The aim was to find the share of Ge replaced by Bi for which the lattice parameter a of SiGe3 (C2/m) equals 13.5853 Å within 0.0300 Å. All runs used PET-OMat-S in UPET. Calculations are available only at the following settings: 0, 4.17, 8.33 and 16.67 %.

The first setting, 4.17 %, gives a value of 13.4327 Å. This lies below the target. A second run at 16.67 %, needed to determine the direction of change, yields 13.9594 Å.

Drawing a straight line through the two most recent runs gives an estimate of about 7.8 %. The nearest setting available is 8.33 %, which yields 13.5718 Å. This agrees with the target of 13.5853 Å within the tolerance, and the search ends after three runs.